There are 15 crystals of space group Pnnm to choose from, and the target is a density of 2.99 g/cm³, within 0.40 g/cm³. Each candidate gets its own PET-OMat-S calculation in UPET 0.3.1. Known values of mean atomic mass for all candidates are collected below.

| candidate | mean atomic mass (u) |
|---|---|
| PtO2 | 76 |
| Pt2B | 134 |
| CuAuSn2 | 124 |
| FeSe2 | 71 |
| FeHSe2 | 54 |
| WMoN2 | 77 |
| Ag3Pt | 130 |
| FeSb2 | 100 |
| CaCl2 | 37 |
| FeS2 | 40 |
| PtGe2 | 113 |
| InSe | 97 |
| Bi2SO2 | 96 |
| P2TeO8 | 29 |
| CaBr2 | 67 |

A useful pattern holds for crystals of space group Pnnm in earlier results: a higher mean atomic mass mostly comes with a higher density. First up is CuAuSn2, with a result of 9.50 g/cm³. Too high, then. Next is CaBr2, whose mean atomic mass of 67 u is lower, and it yields 3.21 g/cm³. This crystal fits, and the search ends here.